This entry tracks a search over biaxial strain in the (001) plane for Fe3Ni3Se8 (C2/m). The target is a maximum atomic spin moment of 0.88 μB within 0.01 μB, and each run uses optB88-vdW in SIESTA. Before these calculations, all crystal structures had been relaxed with LDA. Only -4.5, -3, -1.5 and 0 % are available as settings for the runs.

Starting point 0 % yields 0.91 μB. With the starting run at the edge of the range and its value too high, all remaining candidates lie on one side. Result for −1.5 %: 0.84 μB. Closing this search with no hit. Best result is 0.91 μB from 0 %. The target, 0.88 μB, falls between the results for the adjacent settings −1.5 % and 0 %, and a straight line between them would reach it near −0.6 %.